Finding a target effective hole mass among crystals of space group Cc

Among 14 crystals of space group Cc, we look for one whose effective hole mass equals 2.08 mₑ within 0.07 mₑ. VASP 6.6.1 calculates the effective hole mass at the r2SCAN level for one candidate at a time. We already know the minimum direct gap of each candidate from earlier calculations, listed here.

```
candidate  minimum direct gap (eV)
Ga2Se3                         1.6
AgHgSbS3                       1.6
AlCuSeS                        1.9
Na4PbO3                        2.6
TiRuO3                         1.0
Si2Ge3Sn                       0.8
AlAgSeS                        2.1
Si5GeN8                        4.9
Na4GeO3                        2.4
AlAuSeS                        2.3
AlGaS3                         2.8
TiGeN2O                        3.1
MgZn3O4                        1.8
SiGeSnTe6                      0.7
```

For crystals of space group Cc, earlier results link a larger minimum direct gap to a larger effective hole mass in most cases, and the search follows this trend.

The first calculation, for AlGaS3, returns an effective hole mass of 1.42 mₑ.

The value undershoots, so we select TiGeN2O, whose minimum direct gap of 3.1 eV is larger. This gives 2.07 mₑ.

That result matches the target within the tolerance, and this crystal is the one the search looks for.